Using r2SCAN in GPAW, we go through 10 crystals of space group R-3m that contain ruthenium one by one, looking for a density of 17.561 g/cm³ within 0.400 g/cm³. The mean atomic mass of each candidate is known beforehand and is shown below.

```json
[
  {"candidate": "AlRu", "mean atomic mass (u)": 64.0},
  {"candidate": "Ru2N", "mean atomic mass (u)": 72.0},
  {"candidate": "TiRuBi2O6", "mean atomic mass (u)": 66.3},
  {"candidate": "RuMoN2", "mean atomic mass (u)": 56.3},
  {"candidate": "PtRu", "mean atomic mass (u)": 148.1},
  {"candidate": "RhRu", "mean atomic mass (u)": 102.0},
  {"candidate": "Li4NiRu3O8", "mean atomic mass (u)": 32.4},
  {"candidate": "NiRuGe4", "mean atomic mass (u)": 75.0},
  {"candidate": "Al4CuRu", "mean atomic mass (u)": 45.4},
  {"candidate": "IrRu", "mean atomic mass (u)": 146.6}
]
```

To pick the next candidate, it helps that in earlier results for crystals of space group R-3m that contain ruthenium, those with a higher mean atomic mass mostly had a higher density. First up is AlRu, with a density of 7.628 g/cm³. Below the target. IrRu has a higher mean atomic mass, 146.6 u, and gives 17.521 g/cm³. With that, the crystal we were after is found, after two runs.